Finding the pressure at which SO2 (Aea2) reaches a target effective hole mass

Finding the pressure at which the effective hole mass of SO2 (Aea2) is 1.53 mₑ, within 0.03 mₑ, took several HSE06+D3 calculations in VASP, which I describe below. Runs are possible only at 0, 1.5, 3 and 6 GPa, so that is the set of settings to choose from.

The first setting was 0 GPa, with a result of 2.06 mₑ.

With the first run at the very end of the range and its value too high, there was just one direction left to go. 1.5 GPa came next and gave 1.67 mₑ.

That step went the right way but not far enough, so I went further on to 3 GPa, which gave 1.55 mₑ.

Since this lies within the tolerance, the search was complete after three runs.